The task is to find the biaxial strain in the (001) plane at which the mean nearest-neighbour distance of PrO2 (fluorite) reaches 2.3137 Å, within 0.0008 Å. This is answered by calculations with PBEsol in VASP. The settings for which runs can be made are limited to -1.5, -1, -0.5 and 0 %. Values between or beyond these cannot be calculated.

A first run is made at 0 %. It gives 2.3195 Å. The current value is too high. It is known that stretching a crystal usually moves its atoms apart, so the search continues with -1 %, which yields 2.3088 Å. The straight line through the two most recent results meets the target at roughly -0.54 %. At -0.5 %, the nearest setting available, the result is 2.3141 Å. The target is thus met within the tolerance, and the search concludes after three runs.